Among 13 carbon vacancies in crystals that contain carbon, the goal is a defect formation energy of 2.95 eV, within 0.20 eV. Candidates are calculated individually with PET-OMat-S+D3(BJ) using UPET 0.3.1.

From earlier calculations, the maximum shift of a host atom of each candidate is already known:

\begin{tabular}{lrrr}
\hline
candidate & crystal structure & defect & max. shift of a host atom (Å) \\
\hline
Si4PbC5 & I-4 & C vacancy (4-fold site), cell of 29 atoms & 0.054 \\
SiC & P6\_3mc & C vacancy (site 2 of 2), cell of 31 atoms & 0.036 \\
Si5SnC6 & P3m1 & C vacancy (site 3 of 6), cell of 47 atoms & 0.065 \\
Si4SnC5 & R3m & C vacancy (site 2 of 5), cell of 39 atoms & 0.114 \\
Si3PbC4 & Pmm2 & C vacancy (next to 2 Si), cell of 31 atoms & 0.228 \\
CaC2 & I4/mmm & C vacancy, cell of 47 atoms & 0.433 \\
Si5GeSnC5 & Cm & C vacancy (site 3 of 3), cell of 35 atoms & 0.442 \\
Si7SnC8 & Pm & C vacancy (site 6 of 8), cell of 31 atoms & 0.075 \\
TiSiC2 & P3m1 & C vacancy (next to 1 Si and 3 Ti), cell of 35 atoms & 0.164 \\
SiSnC2 & P3m1 & C vacancy (site 1 of 6), cell of 35 atoms & 0.142 \\
LiH3CS3 & Pna2\_1 & C vacancy, cell of 63 atoms & 1.623 \\
GeSiC2 & P-4m2 & C vacancy, cell of 31 atoms & 0.087 \\
Ga2CS & Cm & C vacancy, +3.6\% biaxial strain in the (10-10) plane, cell of 31 atoms & 0.404 \\
\hline
\end{tabular}

Among carbon vacancies in crystals that contain carbon, the earlier results show a trend: a larger maximum shift of a host atom mostly comes with a lower defect formation energy. This tells us where to look.

The first candidate, the C vacancy in Si5SnC6, gives 3.71 eV.

The value is above the target. A crystal with a larger maximum shift of a host atom is needed, so I took the C vacancy in TiSiC2 (maximum shift of a host atom of 0.164 Å), and it gives 0.22 eV.

A straight line through the last two results puts the target at a maximum shift of a host atom of about 0.087 Å. Of the remaining candidates, the C vacancy in GeSiC2 is closest, at 0.087 Å, and it gives 2.96 eV.

That is within tolerance, so this crystal is the answer to the search.